Our goal here is a density of 8.862 g/cm³ for NiCuPd2Sn4 (C2/m), within 0.004 g/cm³. We vary the strain along [001] under uniaxial stress and calculate each setting with r2SCAN in the unnamed plane-wave code. The settings we can actually compute are -2.4, -1.2, 0, +1.2 and +2.4 %, and that is the full list.

Running first at -2.4 %, we get 8.928 g/cm³.

Right now we are too high. Here the physics helps: stretching a crystal usually lowers its density. That points us to -1.2 %, which gives 8.907 g/cm³.

We take a linear estimate through the last two runs: about +1.4 %. The nearest available setting, +1.2 %, gives 8.863 g/cm³.

This one lands close enough to 8.862 g/cm³, inside the tolerance, and the search ends.